Which pressure gives NiAs (NiAs type) a maximum zone-centre phonon frequency without LO shift of 332.9 cm⁻¹, to within 2.0 cm⁻¹? Runs with PBEsol in the unnamed plane-wave code settle the question. You can run the calculation only at 0, 5, 10 and 15 GPa.

At 15 GPa, the first calculation yields 347.1 cm⁻¹.

The first value is too high, and the setting behind it already lies at the edge of the range. The remaining candidates all lie on one side, and 5 GPa comes next. It yields 317.4 cm⁻¹.

A linear estimate from the last two runs points to about 10.2 GPa. You take the closest setting, 10 GPa, and get 332.9 cm⁻¹.

The value is within the tolerance, and the search ends after three runs.